Selecting from films with (001) faces that contain oxygen by their electron affinities

The aim of this search is to find which of 16 films with (001) faces that contain oxygen has an electron affinity of 1.174 eV, within 0.200 eV. The electron affinity is calculated with HSE06@PBE in GPAW for one candidate at a time. The crystal structures were not relaxed with the method used for the properties but, in a preceding step, with PBEsol.

The band gap of each candidate, known from earlier calculations, is listed in the table below.

| candidate | crystal structure | film | band gap (eV) |
|---|---|---|---|
| Bi2O3(001) | Pccn | 5.6 Å | 2.5 |
| MgO(001) | – | 8 Å, Mg at the surface | 5.1 |
| Li2HIO(001) | Pnma | 13.0 Å | 4.8 |
| LiInO2(001) | I4_1/amd | 7.0 Å | 2.3 |
| BeO(001) | P4_2/mnm | 12.1 Å | 7.1 |
| AlGaO3(001) | C2/m | 22.2 Å | 3.7 |
| MoPbO4(001) | I4_1/a | 6.0 Å | 4.4 |
| Na2SO4(001) | Fddd | 12.3 Å | 6.6 |
| Mg5Zn2O7(001) | C2/m | 13.2 Å | 3.7 |
| Al2O3(001) | C2/m | 21.9 Å | 4.7 |
| CsSbO2(001) | C2/c | 9.4 Å | 3.5 |
| ZnSnO3(001) | C2/m | 17.6 Å | 3.0 |
| TaAlO4(001) | C2/m | 12.3 Å | 5.8 |
| BaSrSnO4(001) | – | 13 Å, Sr at the surface | 4.2 |
| GeSnO4(001) | P2_1/c | 9.8 Å | 2.3 |
| MgZr2O5(001) | Cmcm | 15.6 Å | 5.3 |

Among films with (001) faces that contain oxygen, earlier results show that those with a larger band gap mostly have a smaller electron affinity. This trend guided the choice of candidates.

The first candidate is Al2O3(001), and its electron affinity comes out as 3.224 eV.

With the result too high, Na2SO4(001) is chosen next for its larger band gap of 6.6 eV. It gives 1.752 eV.

Since the result lies above the target, the next candidate should have a larger band gap. This is BeO(001), with 7.1 eV, and its calculation gives 1.204 eV.

This value meets the target within the tolerance, so this crystal is the one being looked for.